Screening crystals of space group Pm-3m by maximum zone-centre phonon frequency without LO shift

Target: a maximum zone-centre phonon frequency without LO shift of 183.1 cm⁻¹, within 20.0 cm⁻¹. Candidates: 13 crystals of space group Pm-3m. Method: PBEsol in Quantum ESPRESSO, one calculation per candidate.

From previous calculations, the bulk modulus of every candidate is known. The table lists them.

| candidate | bulk modulus (GPa) |
|---|---|
| Ti3InN4 | 260.06 |
| Mg4N | 64.00 |
| Al3NiN | 156.28 |
| Ti4C3N | 277.39 |
| Zr3HfCN3 | 267.03 |
| Mg3ZnO4 | 166.15 |
| Sc3AlPb | 50.31 |
| Sr3SbCl3 | 30.12 |
| Ta3AlC | 221.26 |
| CdNi3C | 212.04 |
| Ba3PbO | 40.05 |
| Pb4Te3Se | 47.34 |
| Ti3NbN4 | 310.39 |

For crystals of space group Pm-3m, earlier data suggest the bulk modulus and the maximum zone-centre phonon frequency without LO shift mostly rise together: a higher bulk modulus usually means a higher maximum zone-centre phonon frequency without LO shift. This steers the search. Candidate one is Mg4N, and it gives 402.6 cm⁻¹. That is too high, so a crystal with a lower bulk modulus is next: Ba3PbO, whose bulk modulus is 40.05 GPa. It gives 170.2 cm⁻¹. This crystal fits the target, and the search ends here.